### CdGeAs4P2 (P-6m2): choosing the pressure to obtain a given lattice parameter a

The question is at which pressure the lattice parameter a of CdGeAs4P2 (P-6m2) reaches 3.5776 Å, to within 0.0080 Å. Calculations with CP2K at the PBE level are used to answer it. Calculations are, however, available only at 0, 3, 6 and 12 GPa, so the answer must be drawn from these settings alone.

The first run, at 12 GPa, gives 3.5101 Å.

Because pressure usually shortens the lattice parameters, a value that is too low indicates which side of the range to explore. The next run, at 3 GPa, yields 3.6211 Å.

Drawing a straight line through the two most recent results, one expects the target at roughly 6.5 GPa. At 6 GPa, the nearest available setting, the value is 3.5806 Å.

As this is within the tolerance of the target, the search is complete, having required three runs in all.

For reference, every run is gathered in the following table, arranged in the order in which it was made.

```
pressure (GPa),a (Å)
12,3.5101
3,3.6211
6,3.5806
```